This search looks among 11 crystals that contain lead for a formation energy of -1.51 eV/atom, within 0.09 eV/atom, calculating one candidate at a time with MACE-MPA-0 in MACE 0.3.16.

The table below lists the volume per atom of each candidate, taken from earlier calculations.

```
candidate	volume per atom (Å³)
TiPbS3 (P4mm)	24.752
Sr2NbPbO6 (I4/m)	15.288
Na2MgPb (P6_3/mmc)	29.049
RuPb2BiO6 (Fm-3m)	15.248
ZnSn2PbO6 (R3)	13.089
Sn3Pb2C5 (C2)	17.090
Pb6Te2Se3S (P3m1)	31.380
SrHfTiPbO6 (Pmmm)	13.341
Si2PbN4 (I-42d)	12.165
CaLiPb2 (F-43m)	28.993
CaNb2PbO6 (P4mm)	13.576
```

In earlier results for crystals that contain lead, crystals with a larger volume per atom mostly show a higher formation energy, and the candidates are chosen accordingly.

RuPb2BiO6 is the first candidate. Its formation energy is -1.07 eV/atom. Too high. Next comes ZnSn2PbO6, whose volume per atom is smaller at 13.089 Å³, and it gives -1.55 eV/atom. This matches the target of -1.51 eV/atom within the tolerance, and after two runs the crystal sought has been found.